### Search for the pressure that sets the lattice parameter a of Li2MgSb2O7 (I4/mmm)

This section searches for the pressure that gives Li2MgSb2O7 (I4/mmm) a lattice parameter a of 3.8758 Å, with a tolerance of 0.0020 Å. All runs use PBE, as implemented in VASP 6.6.1. Calculations are available only at 0, 3, 6, 9 and 12 GPa.

A first calculation at 0 GPa gives 3.9252 Å. Given that pressure usually shortens the lattice parameters and that the present value is too high, the next run uses 3 GPa. Its result is 3.9062 Å. A straight line through the last two runs reaches the target at about 7.8 GPa. The nearest available setting is 9 GPa, which gives 3.8810 Å.

The last step went in the right direction but not far enough, so the next run is at 12 GPa. It gives 3.8754 Å. The result lies within the tolerance, so the search stops here. Interpolating between the runs gives about 11.79 GPa for exactly 3.8758 Å.